## Crystals that contain carbon screened for a given Young's modulus

The Young's modulus was to come to 231.6 GPa, within 10.0 GPa, for one of 11 crystals that contain carbon. The candidates were calculated singly with PET-OMAD-S in UPET 0.3.1.

The candidates, with their formation energy from earlier calculations, were as follows.

```json
[
  {"candidate": "Si3GeC2 (C222_1)", "formation energy (eV/atom)": 0.131},
  {"candidate": "TiNb4AlC2 (P-6m2)", "formation energy (eV/atom)": -0.465},
  {"candidate": "TiNbC2 (P2/m)", "formation energy (eV/atom)": -0.822},
  {"candidate": "Si7C3 (R3m)", "formation energy (eV/atom)": 0.173},
  {"candidate": "Hf2TaC2N (P-3m1)", "formation energy (eV/atom)": -1.293},
  {"candidate": "Zr2HfIn3C6 (Pm)", "formation energy (eV/atom)": 0.378},
  {"candidate": "Zr3TiC4 (Pm-3m)", "formation energy (eV/atom)": -0.867},
  {"candidate": "Si8Ge2SnC (C2)", "formation energy (eV/atom)": 0.150},
  {"candidate": "Si2SnC3 (Cmc2_1)", "formation energy (eV/atom)": 0.099},
  {"candidate": "Si2Ge3Sn2C (R3m)", "formation energy (eV/atom)": 0.259},
  {"candidate": "Ru4Si3C (R3)", "formation energy (eV/atom)": -0.289}
]
```

Among crystals that contain carbon, earlier results had shown that the Young's modulus was mostly lower where the formation energy was higher. The candidates were picked with this in mind. For Hf2TaC2N, the first candidate, the Young's modulus came out as 423.3 GPa. Since the value exceeded the target, Ru4Si3C, with its higher formation energy of -0.289 eV/atom, was taken next, giving 237.9 GPa. This one fell within the tolerance and was taken as the result of the search for 231.6 GPa.